Calculations with PBEsol+D3(BJ) in SIESTA are used to find which of 9 crystals of two elements reaches a band gap of 0.9 eV, within 0.1 eV. We go through the candidates one by one.

Before we begin, it helps to see what is known. Earlier calculations give the following volumes per atom for the candidates.

| candidate | structure | volume per atom (Å³) |
|---|---|---|
| GaS | R3m | 20.5 |
| MgTe | NiAs type | 25.1 |
| InAs | zinc blende | 27.9 |
| HgF2 | fluorite | 13.5 |
| MgTe | rock salt | 25.0 |
| RbF | rock salt | 21.1 |
| SbAs3 | Pm | 22.5 |
| Li2O | rutile | 9.1 |
| LiC | Immm | 10.9 |

In earlier results for crystals of two elements, crystals with a larger volume per atom mostly show a smaller band gap. The choice of candidate follows this trend.

We start the search with RbF and obtain 5.8 eV.

The value is above the target. We therefore choose MgTe (NiAs type), which has a larger volume per atom of 25.1 Å³, and obtain 0.8 eV.

MgTe (NiAs type) gives 0.8 eV, and the target is met. In all, two runs were needed.